## Search over pressure for the volume per atom of Ba2TiNbO6 (P4/mmm)

Target for Ba2TiNbO6 (P4/mmm): volume per atom of 13.40 Å³, tolerance 0.04 Å³. The setting varied is pressure. Calculations use MACE-MPA-0 in MACE. The grid of settings is fixed at 0, 2.5, 5, 7.5 and 10 GPa, so every run has to use one of these.

First run at 0 GPa gives 13.79 Å³.

Current result: too high. Because pressure lowers the volume per atom, 2.5 GPa is the setting to try next. The run gives 13.58 Å³.

A straight line through the last two runs reaches the target near 4.6 GPa. Nearest available setting 5 GPa gives 13.39 Å³.

The target is met within tolerance after three runs. No further runs.